**Search over pressure for a chosen density of AgSiB (P6_3/mmc)**

The aim is to find the pressure that brings the density of AgSiB (P6_3/mmc) to 5.96 g/cm³, with a tolerance of 0.03 g/cm³. Runs were done with PBEsol in VASP 6.6.1. It should be kept in mind that calculations are possible at 0, 2.5, 5, 7.5 and 10 GPa and at no other settings.

The first run, at 0 GPa, gives 5.91 g/cm³.

The value so far is too low. Since pressure raises the density, the next run uses 5 GPa, which gives 6.16 g/cm³.

The target is bracketed by 0 GPa and 5 GPa. At 2.5 GPa, which lies between them, 6.04 g/cm³ is obtained.

Neither 0 GPa nor 2.5 GPa gives a result within tolerance, although the target of 5.96 g/cm³ lies between them and no setting exists in between. The nearer of the two is 0 GPa, at 5.91 g/cm³. Interpolating linearly, the target would be reached at about 1.0 GPa.